**Picking one of the crystals that contain gallium by its formation energy**

Here the question was which of 10 crystals that contain gallium reaches a formation energy of −2.8110 eV/atom, to within 0.0500 eV/atom. The candidates were done one after another with MACE-MPA-0+D3(BJ) in MACE. Earlier calculations give the volume per atom for every candidate, listed here:

| candidate | structure | volume per atom (Å³) |
|---|---|---|
| Al4Ga4PN7 | Cm | 11.952 |
| Ga2InAs3 | C222 | 24.836 |
| Mg2Al3GaO8 | Cm | 10.131 |
| GaIn5As2P4 | Pm | 25.833 |
| AlGaIn3Sb5 | R3m | 32.285 |
| Sc3AlGaN5 | I4mm | 10.461 |
| AlGa5N6 | R3 | 11.260 |
| ScGaIn2Sb4 | P3m1 | 33.191 |
| Ga2In2SbAs3 | Pm | 27.158 |
| Ga8As5P3 | P2 | 21.822 |

Among crystals that contain gallium, a larger volume per atom has mostly gone with a higher formation energy in earlier results. I used that to guide the choice. For the first run I took Ga2In2SbAs3, and the result is −0.1862 eV/atom. Too high, so the next choice is a crystal whose volume per atom is smaller. That is Mg2Al3GaO8, at 10.131 Å³, and it comes out at −2.8127 eV/atom. This is close enough to the target of −2.8110 eV/atom, so the search ends here, after two runs.